## How we picked a crystal by its transverse speed of sound from crystals with the rock-salt structure

We had 10 crystals with the rock-salt structure and wanted one with a transverse speed of sound of 1.945 km/s, give or take 0.080 km/s. Each candidate took its own PBE calculation in Quantum ESPRESSO, one after the other.

The mean atomic mass of every candidate was already known and was listed as follows.

\begin{tabular}{lr}
\hline
candidate & mean atomic mass (u) \\
\hline
YN & 51 \\
SrS & 60 \\
SrSe & 83 \\
SrTe & 108 \\
YBi & 149 \\
LaS & 85 \\
NaBr & 51 \\
GeC & 42 \\
SrO & 52 \\
CrN & 33 \\
\hline
\end{tabular}

We relied on a trend from earlier results for crystals with the rock-salt structure: a higher mean atomic mass mostly came with a lower transverse speed of sound.

We picked SrO to start with, and it came out at 3.359 km/s. To bring the value down, the next pick had a higher mean atomic mass. It was LaS, whose mean atomic mass was 85 u, and the result was 2.705 km/s. Since the result was above the target, we moved to a higher mean atomic mass and took SrTe (108 u), which gave 2.076 km/s. It was too high, so we went for a crystal with a higher mean atomic mass. That was YBi, at 149 u, and it came out at 1.987 km/s. So this was the crystal we had been looking for.